For KCoO2 (P4/nmm), I'm looking for the biaxial strain in the (110) plane that gives a mean nearest-neighbour distance of 2.0165 Å ± 0.0010 Å, using PBEsol in VASP. The runs are limited to the following settings: -2, -1, 0, +1 and +2 %.

Starting point 0 %, result 2.0358 Å. The value so far is too high. Since stretching a crystal usually moves its atoms apart, the next run goes to −2 %, which gives 2.0160 Å. That meets the target of 2.0165 Å within the tolerance. The search is finished.